We set out to find which share of Sr replaced by Mg gives SrO (rock salt) a Debye temperature of 534.9 K, within 20.0 K, by calculating with PBEsol in Quantum ESPRESSO. Only certain settings are open to the calculations here, namely 0, 25, 50 and 75 %.

Starting at 25 %, we obtain 491.9 K. The result lies below the target. To learn which way to move, we need a second point, so the next run is at 75 %. It comes out at 686.8 K.

With the target caught between the runs at 25 % and 75 %, the natural next step is 50 %, between the two, which yields 567.0 K. No available setting hits the target. The neighbouring settings 25 % and 50 % bracket 534.9 K, yet both miss it by more than the tolerance allows. The nearest result comes from 50 %, with 567.0 K. Interpolating linearly between them puts the target at roughly 39 %.